Calculations with PBEsol in Quantum ESPRESSO 7.5 are used to find the biaxial strain in the (001) plane at which the electronic permittivity of BaSrTi2O6 (Amm2) comes to 6.09, within 0.01. Runs are possible at 0, +1, +2 and +3 %, and not at any setting in between.

Starting at 0 %, the calculation gives 6.19.

The search began at the edge of the available settings, where the result came out too high. This leaves one direction open, and the run with +2 % gives 6.14.

That step was in the right direction but too small, and the next run is at +3 %. It yields 6.09.

The target, 6.09, is reached within the tolerance, so the search ends.